# Finding the share of Cu replaced by Ag at which Cu2GeS3 (Imm2) reaches the wanted lattice parameter b

Using PBEsol in VASP, we search for the share of Cu replaced by Ag at which the lattice parameter b of Cu2GeS3 (Imm2) equals 11.522 Å within 0.030 Å. At present, runs can be done only at 0, 25, 50, 75 and 100 %.

Run 1 at 0 % gives 11.036 Å. Since the first run, at an extreme setting, came out too low, settings on only one side are left. Next: 50 %, giving 11.344 Å. A straight line through the last two runs reaches the target at about 79 %. The nearest available setting, 75 %, gives 11.518 Å. That lies within tolerance of the target of 11.522 Å. The search ends after three runs.